### On the strain along [0001] under uniaxial stress required for a prescribed volume per atom of Ag3BO3 (R32)

Using VASP 6.6.1 at the PBEsol level, we search for the strain along [0001] under uniaxial stress at which the volume per atom of Ag3BO3 (R32) equals 12.661 Å³ within 0.020 Å³. The set of settings at which runs were possible comprises -2.4, -1.2, 0, +1.2 and +2.4 % and no others.

A first calculation is made at +1.2 %, giving 12.909 Å³.

The current value is too high. As stretching a crystal usually gives it more volume, the appropriate next setting is 0 %, for which the calculation returned 12.829 Å³.

The straight line through the preceding two runs meets the target at roughly −2.5 %. At the nearest available setting, −2.4 %, the result is 12.662 Å³.

The result agrees with the target of 12.661 Å³ within the tolerance, which concludes the search.